Screening crystals of three elements for a target band gap

The question is which of 9 crystals of three elements has a band gap of 1.4 eV, within 0.2 eV. I calculate the band gap for one candidate at a time with HSEsol in VASP. The geometries had been relaxed with LDA before I ran these calculations.

The mean atomic mass is already known for each candidate:

```
candidate                  mean atomic mass (u)
Ga2InAs3 (Imm2)                              80
Hg2TeSe (P3m1)                              152
Zn4TeSe3 (Cm)                                78
Sn5Te2S3 (I4/mmm)                            94
TiGeO4 (P2_1)                                31
Si7PbC8 (P3m1)                               31
ScAlN2 (R3m)                                 25
SiPbO3 (cubic perovskite)                    57
MgZn2S3 (Imm2)                               42
```

Earlier results for crystals of three elements show that those with a higher mean atomic mass mostly have a smaller band gap. I use this to guide the choice of the next candidate. My first calculation is for SiPbO3. It gives 3.1 eV. With the result above the target, I go to a higher mean atomic mass and calculate Sn5Te2S3 (94 u). It gives 0.0 eV. Linear estimate from the last two results: the target at a mean atomic mass near 77 u. The closest remaining candidate is Zn4TeSe3, with 78 u, and it yields 2.0 eV. A straight line through the last two results puts the target at a mean atomic mass of about 83 u. Among the remaining candidates, Ga2InAs3 comes nearest (80 u). It gives 1.1 eV. Outcome: no crystal found. The window for the mean atomic mass set by the results and the search rule runs from 78 u to 80 u, and I have no untried candidate inside it. Closest result: Ga2InAs3, 1.1 eV.